At which share of As replaced by P does the band gap of Al4SbAs3 (Cm) come to 2.063 eV, within 0.010 eV? Calculations with PBEsol0, carried out in PySCF, are used to answer this. The geometries used here come from a relaxation carried out beforehand with PBE. Only the settings 0, 33.3, 66.7 and 100 % are available for the runs.

The search begins at 100 %, where the result is 1.938 eV.
The first run, at the extreme setting, gave a value that was too low, which leaves only one direction open. The run at 66.7 % comes next and yields 2.067 eV.
The result agrees with the target of 2.063 eV within the tolerance, so the search is complete after two runs.